# Picking out one of the crystals that contain tin with a given minimum direct gap

Among 9 crystals that contain tin, which one has a minimum direct gap of 2.032 eV, within 0.070 eV? We calculate the minimum direct gap one candidate at a time with SCAN in GPAW 26.7.0.

To start with, this is the mean nearest-neighbour distance of each candidate from earlier calculations:

```
candidate,structure,mean nearest-neighbour distance (Å)
TiNiSn,half-Heusler,2.5437
SnO2,P4_2/mnm,2.0568
SnC,zinc blende,2.1821
Si3Sn,P3m1,2.4174
SiSn,P3m1,2.5120
SnC,wurtzite,2.1778
MgCdSn2O6,R3,2.0581
SiSn3O8,R-3,1.9000
Si6GeSn,P-42m,2.4024
```

For crystals that contain tin, earlier results show that the mean nearest-neighbour distance and the minimum direct gap mostly move in opposite directions, with a larger mean nearest-neighbour distance going along with a smaller minimum direct gap, and that guides the search.

First up is SnC (zinc blende), which gives 0.934 eV.

The value is too low. The next choice is therefore SnO2, which has a smaller mean nearest-neighbour distance of 2.0568 Å, and its result is 1.861 eV.

Since that is too low, SiSn3O8, with a smaller mean nearest-neighbour distance of 1.9000 Å, is next. Result: 2.197 eV.

If you put the results up on the board next to the rule that guided the search, they say the mean nearest-neighbour distance of the crystal we are looking for ought to lie between 1.9000 Å and 2.0568 Å. When we check the candidates we have not tried yet, though, none of them lands in that range. The nearest result was 2.197 eV, which came from SiSn3O8.